# Effective electron mass of crystals that contain antimony: search for a target value

This search looked among 10 crystals that contain antimony for one with an effective electron mass of 0.302 mₑ, within 0.020 mₑ, calculating one candidate after another with PBE in CP2K. The table below lists the band gap of each candidate, taken from earlier calculations.

| candidate | structure | band gap (eV) |
|---|---|---|
| PbBiSbO6 | P312 | 0.605 |
| Al4Sb3As | P-43m | 0.702 |
| Hg3WPb3Sb2O14 | P321 | 1.727 |
| AgSbS2 | R3m | 0.382 |
| Bi6Sb2AsPCl2O8 | P1 | 0.816 |
| KNaNbSbO6 | F-43m | 2.067 |
| TaAl2SbO8 | P2 | 2.512 |
| Sr2GaSbO6 | Fm-3m | 0.348 |
| Cs2KSbI6 | Fm-3m | 2.260 |
| KNaSb2O6 | R3 | 2.470 |

Previous results for crystals that contain antimony indicated that the effective electron mass mostly rose with the band gap, those with a larger band gap having a larger effective electron mass. The search followed this.

1. For TaAl2SbO8, the first candidate, the effective electron mass came out as 0.606 mₑ.
2. This was too high, so a crystal with a smaller band gap came next: Hg3WPb3Sb2O14, whose band gap was 1.727 eV. It gave 0.833 mₑ.
3. With Hg3WPb3Sb2O14, the result moved away from the target despite its band gap. The rule of thumb did not hold here, and the search went on. Since the value exceeded the target, Sr2GaSbO6, with its smaller band gap of 0.348 eV, was taken next, giving 0.139 mₑ.
4. From the last two results, a linear estimate placed the target near a band gap of 0.672 eV. The candidate closest to this, Al4Sb3As with 0.702 eV, gave 0.167 mₑ.
5. Being too low, the result pointed to a larger band gap. Bi6Sb2AsPCl2O8 (0.816 eV) was calculated next and gave 0.303 mₑ.

This was the crystal that was sought, and the search stopped after five runs.